The question here is which of 10 crystals of space group P3m1 that contain sulfur has a minimum direct gap of 1.58 eV, within 0.06 eV. The minimum direct gap is calculated with GLLB-SC in GPAW, one candidate at a time. The crystal structures had been relaxed beforehand with PBE. The candidates and their known mean atomic mass are these:

| candidate | mean atomic mass (u) |
|---|---|
| Cd3HgS4 | 83 |
| ZnBeCdS3 | 47 |
| Mg3HgS4 | 50 |
| Zn3CdSe2S2 | 66 |
| MgZnCdS3 | 50 |
| Pb8Te3Se4S | 149 |
| Be3HgS4 | 44 |
| Zn3Se2S | 64 |
| HgPbS2 | 118 |
| Zn3SeS2 | 57 |

Earlier results for crystals of space group P3m1 that contain sulfur show that those with a higher mean atomic mass mostly have a smaller minimum direct gap. This guides the choice of the next candidate.

The search opens with Cd3HgS4, whose minimum direct gap is 1.43 eV. The result is too low. Following the rule of thumb, we pick Zn3Se2S, which has a lower mean atomic mass of 64 u, and obtain 2.28 eV. Since the result is too high, we move to Zn3CdSe2S2, whose mean atomic mass of 66 u is higher. Its result is 1.59 eV. This crystal is the one we were looking for, found after three runs.